The question addressed here is which of 16 films that contain aluminium has a work function of 2.910 eV, within 0.050 eV. The work function is calculated with PBE in GPAW 26.7.0, one candidate at a time. The mean nearest-neighbour distance of each candidate is known from earlier calculations and is listed below.

| candidate | crystal structure | film | mean nearest-neighbour distance (Å) |
|---|---|---|---|
| Al3Cu2(10-10) | P-3m1 | 7.2 Å | 2.494 |
| V3Al2Fe5(110) | – | 10 Å, Al at the surface | 2.379 |
| AlGaAu(110) | half-Heusler | 4.3 Å | 2.651 |
| Al3In(100) | I4/mmm | 4.2 Å | 2.901 |
| Al2Ru(100) | I4/mmm | 9.5 Å | 2.570 |
| Ba3Al3SiGe2(10-10) | R32 | 8.7 Å | 2.836 |
| Ba2AlAs(010) | Amm2 | 7.6 Å | 3.024 |
| Al6Cd2Sn(100) | – | 9 Å, Sn at the surface | 2.808 |
| Al4W(110) | I4/m | 9.3 Å | 2.691 |
| Zr3AlGe2(10-10) | – | 10 Å, Al at the surface | 2.744 |
| KLaAl8(010) | C2/m | 6.6 Å | 2.814 |
| HfAl3(100) | I4/mmm | 8.0 Å | 2.833 |
| BaZn2Al2(100) | – | 9 Å, Zn at the surface | 2.819 |
| AlGeAsSe(110) | P4/mmm | 5.5 Å | 2.566 |
| Al2NiCuAg(001) | – | 9 Å, Ni at the surface | 2.422 |
| LaCeAl2Si2(010) | Imm2 | 8.5 Å | 2.677 |

The choice is guided by earlier results for films that contain aluminium, in which those with a larger mean nearest-neighbour distance mostly have a smaller work function.

1. The search begins with BaZn2Al2(100), which gives 3.317 eV.
2. Since the value is too high, a candidate with a larger mean nearest-neighbour distance follows, namely Ba2AlAs(010) with 3.024 Å. The calculation gives 2.904 eV.

The search is complete, since this crystal meets the target, 2.910 eV.